Task: find the strain along [111] under uniaxial stress at which ScN (rock salt) has a mean nearest-neighbour distance of 2.2140 Å, within 0.0009 Å. The runs use LDA in VASP. Runs are possible only at -2, -1, 0, +1 and +2 %.

Start at +1 %. The result is 2.2225 Å. The value so far is too high. We know that stretching a crystal usually moves its atoms apart. So the next setting is 0 %. It gives 2.2178 Å. The last two runs give a straight line. It reaches the target at about -0.8 %. We run at -1 %, the nearest setting, and get 2.2135 Å. This is within the tolerance. The search ends.